This search looks for the pressure that gives PbTe (CsCl type) a lattice parameter a of 3.87 Å. The tolerance is 0.01 Å. Each run uses r2SCAN in VASP. The search is limited to 0, 1.5, 3 and 4.5 GPa. Runs cannot be made at any other setting.

The search starts at 0 GPa. The result is 3.99 Å. The value so far is too high. It is known that pressure usually shortens the lattice parameters. The next setting is therefore 1.5 GPa. It gives 3.94 Å. A straight line through the last two runs reaches the target at about 3.6 GPa. The nearest available setting is 3 GPa. It gives 3.91 Å. The last two runs suggest, on a straight line, a setting of about 5.0 GPa. The nearest available one is 4.5 GPa. At 4.5 GPa, the value is 3.87 Å. That is close enough to 3.87 Å. No further runs are needed.